### Screening crystals that contain cobalt for a target net spin moment per atom

The search covers 9 crystals that contain cobalt, and ends when a candidate with a net spin moment per atom of 0.45 μB, within 0.03 μB, is found. Each TPSS calculation is done in VASP. The crystal structures were relaxed beforehand with PBEsol.

Earlier calculations give the following density of states near the Fermi level for the candidates:

```
candidate,DOS within 0.2 eV of the Fermi level (states/eV per atom)
CoNi2Pd (P-6m2),1.2
MnAl5Co2PtIr (Pm),0.4
Co2NiCu2 (Immm),0.8
La2ZrCoO6 (P4/mmm),0.1
CoPd3 (Cu3Au type),1.6
Co3NiSn2 (Amm2),1.1
Al4CoCu2Ir (P4mm),0.2
CaCo2AsP (I4mm),0.5
CoAg2 (CdI2 type),0.7
```

In earlier results for crystals that contain cobalt, those with a higher density of states near the Fermi level have mostly had a larger net spin moment per atom. This trend, which holds for crystals that contain cobalt, is used to guide the choice.

The first candidate is MnAl5Co2PtIr, with a net spin moment per atom of 0.04 μB. Since this lies below the target, the next candidate is Co3NiSn2, with a higher density of states near the Fermi level of 1.1 states/eV per atom. It gives 0.46 μB. With this result the crystal sought has been found, and the search ends.